Runs with PBEsol in VASP 6.6.1 search for the pressure that brings the mean nearest-neighbour distance of Mn3Fe3GeSn (P-6m2) to 2.479 Å, within 0.001 Å. The available settings are 0, 2.5, 5 and 10 GPa, and nothing in between can be run.

Run one: 0 GPa, giving 2.486 Å.

The value so far is too high. Since pressure usually brings the atoms closer together, the next setting is 2.5 GPa. It gives 2.478 Å.

Close enough to 2.479 Å. The search stops after two runs.